Selecting a crystal from crystals of space group P3m1 by its maximum zone-centre phonon frequency without LO shift

To find which of 11 crystals of space group P3m1 reaches a maximum zone-centre phonon frequency without LO shift of 609.4 cm⁻¹ within 10.0 cm⁻¹, the candidates are calculated in turn with PET-MAD-S 1.6 in UPET.

The following table gives the bulk modulus of the candidates, as obtained in earlier calculations.

| candidate | bulk modulus (GPa) |
|---|---|
| TaV2CN2 | 290.6 |
| Si2Sn3Pb3 | 43.1 |
| MgCd7Se2S6 | 57.2 |
| ZnBe3Hg2Te6 | 46.8 |
| MgBeHg2Te4 | 40.7 |
| Ge3C | 94.1 |
| MgCu3Se2S2 | 73.5 |
| Ga3AsPN | 92.4 |
| Al3AsPN | 94.7 |
| In3AsPN | 74.8 |
| CdSnPbTe3 | 41.7 |

In earlier results for crystals of space group P3m1, the maximum zone-centre phonon frequency without LO shift mostly rises with the bulk modulus, so that a higher bulk modulus goes with a higher maximum zone-centre phonon frequency without LO shift. The candidates are chosen accordingly.

For the first candidate, MgCu3Se2S2, the calculation gives 365.9 cm⁻¹. Because the value is too low, the search turns to Al3AsPN, which has a higher bulk modulus (94.7 GPa). The calculation gives 690.9 cm⁻¹. The last two results, joined by a straight line, meet the target at a bulk modulus of about 89.4 GPa. Of the remaining crystals, Ga3AsPN (92.4 GPa) is closest. It gives 587.2 cm⁻¹. The last result falls short of the target, so Ge3C is calculated next, with a higher bulk modulus of 94.1 GPa. It gives 619.7 cm⁻¹. The search ends here without a match. Judging by the results so far and the rule that guided the search, the wanted crystal should have a bulk modulus between 92.4 GPa and 94.1 GPa, yet none of the untried candidates falls in that range. The closest result came from Ge3C, at 619.7 cm⁻¹.